This section searches for the share of Zn replaced by Mg that gives ZnO (wurtzite) a lattice parameter a of 3.29 Å, with a tolerance of 0.01 Å. All runs use optB88-vdW, as implemented in SIESTA 5.4.2. The available settings are limited to 0, 16.7, 50, 83.3 and 100 %.

The first run, at 0 %, gives 3.25 Å. With the extreme setting already giving too low a value, only settings in one direction are left to test. Next is 50 %, with a result of 3.29 Å. The target value 3.29 Å is reached within the tolerance, which ends the search.